The aim was to find the biaxial strain in the (001) plane that brings the band gap of ZnTe (zinc blende) to 1.084 eV, within a tolerance of 0.008 eV, on the basis of PBEsol calculations carried out in VASP 6.6.1. Runs can be carried out only at -0.8, 0, +0.8 and +1.6 %, with no intermediate settings.

A first calculation at +0.8 % gives a value of 1.159 eV. With the value above the target and only one point available, we added a run at 0 %, which yields 1.235 eV. According to a linear estimate from the last two runs, the target is reached at about +1.59 %. At +1.6 %, the closest available setting, we find 1.086 eV. The value is within the tolerance, which ends the search.

All runs described above are summarised below, listed in the sequence in which they were performed.

| strain (%) | band gap (eV) |
|---|---|
| 0.8 | 1.159 |
| 0 | 1.235 |
| 1.6 | 1.086 |